For SrAuBi (P6_3/mmc), we search for the biaxial strain in the (10-10) plane that yields an in-plane stress of −0.8 GPa, allowing a deviation of 0.1 GPa. Each trial is a calculation with PBE in SIESTA. In answering it, we can draw only on calculations at -1, -0.5, +0.5 and +1 %, the settings at which runs are possible.

The first run, at −0.5 %, gives −0.4 GPa. The result up to this point is too high. It is known that more stretching needs more tensile stress, so the setting has to be shifted accordingly, and with −1 % the calculation gives −0.7 GPa. With this result inside the tolerance, the search stops, having taken two runs in total.